## Pressure as a handle on the lattice parameter c of MgHgPb3Te5 (R3m)

The task is to find the pressure that brings the lattice parameter c of MgHgPb3Te5 (R3m) to 53.8346 Å, within 0.0900 Å, using MACE-MPA-0 in MACE. Before guessing, remember that the setting can only be 0, 2, 4 and 6 GPa, because those are the runs we are able to do.

The first run, at 0 GPa, gives 55.5315 Å. Here is the reasoning. The value is too high, and pressure usually shortens the lattice parameters. Following that, we pick 2 GPa and get 54.8002 Å. From a linear estimate based on the last two runs, the target should be near 4.6 GPa, so the next run is at 4 GPa, the nearest available, giving 54.2384 Å. If the change were linear, the target would be at about 5.4 GPa. Nearest to that is 6 GPa, and the run there gives 53.8019 Å. Close enough to 53.8346 Å, and the search ends after four runs.